At what biaxial strain in the (110) plane does the density of ZnSe (zinc blende) reach 5.174 g/cm³, within 0.010 g/cm³? Calculations with WC in GPAW 26.7.0 answer this. Each run must use one of the listed settings. These are 0, +1, +2 and +3 %.

The first run, at 0 %, gives 5.374 g/cm³. Here the result is too high. It is known that stretching a crystal usually lowers its density. Following this, we try +1 %. It yields 5.308 g/cm³. A straight line through the last two runs reaches the target near +3.0 %. The closest available setting is +3 %. It gives 5.173 g/cm³. This is within the tolerance. The search ends.